## Searching crystals of space group I4/mmm for a target density

We want a crystal among 15 crystals of space group I4/mmm whose density is 1.28 g/cm³ to within 0.30 g/cm³. Each candidate is calculated separately with PBE in the unnamed code. The table lists the known mean atomic mass of every candidate.

```
candidate,mean atomic mass (u)
CdC2,45.48
HfNb2Si2O2,64.64
ScSi2,33.71
Mo3H,72.21
La2GaP3,73.41
ZrNbGe2,82.35
Al4Ru3,58.73
Be5H,7.68
Sr3Ga,83.15
Ga2SnO3,51.03
Y3AlN4,43.72
Au2TeS3,102.95
Ga,69.72
AlB2As3,45.56
Sc2Ta3O,108.13
```

Earlier results for crystals of space group I4/mmm show that those with a higher mean atomic mass mostly have a higher density. This guides the choice.

1. We begin with CdC2. Its density comes out as 4.24 g/cm³.
2. The result lies above the target. A crystal with a lower mean atomic mass comes next, ScSi2 (33.71 u), and gives 3.08 g/cm³.
3. Drawing a straight line through the last two points gives a mean atomic mass of about 15.45 u for the target. Be5H, with 7.68 u, is the nearest remaining candidate and gives 1.31 g/cm³.

This is the crystal the search was looking for. It took three runs.